The question taken up next concerns Mo2Se3S (P3m1): which biaxial strain in the (0001) plane gives it a minimum direct gap of 1.296 eV, to within 0.020 eV? It is settled by calculations with GLLB-SC in GPAW 26.7.0. Before these calculations, all structures were relaxed with rev-vdW-DF2. Calculations are available at 0, +1, +2 and +3 % and at no other settings.

At 0 %, the starting point, the result is 1.472 eV. Too high a value from the first run, made at the end of the available range, leaves only one direction open. The next run therefore uses +2 % and gives 1.128 eV. Fitting a straight line to the last two runs gives an estimate of about +1.0 % for the target. With +1 % as the nearest available setting, the result is 1.287 eV. With this result inside the tolerance, the search stops here, having taken three runs.